Here I determine, with PBE calculations in VASP, the biaxial strain in the (0001) plane at which Al7GaN8 (P3m1) has a mean nearest-neighbour distance of 1.9052 Å within 0.0020 Å. I can give results for -2.25, -1.5, -0.75 and 0 % only, since these are the settings at which runs are possible.

My first run is at 0 % and yields 1.9086 Å. So far the result is too high, and stretching a crystal usually moves its atoms apart. I therefore tried -1.5 % next and got 1.8915 Å. The runs at -1.5 % and 0 % lie on either side of the target, so I go to -0.75 % between them and obtain 1.9000 Å. None of the available settings gives a result within the tolerance. The target of 1.9052 Å sits between the values for -0.75 % and 0 %, which are neighbours. Of the two, 0 % is closer, at 1.9086 Å. Drawing a straight line between them, I estimate the target at about -0.30 %.

The following table gives every run from the steps above, listed in the order I ran them.

| strain (%) | mean nearest-neighbour distance (Å) |
|---|---|
| 0 | 1.9086 |
| -1.5 | 1.8915 |
| -0.75 | 1.9000 |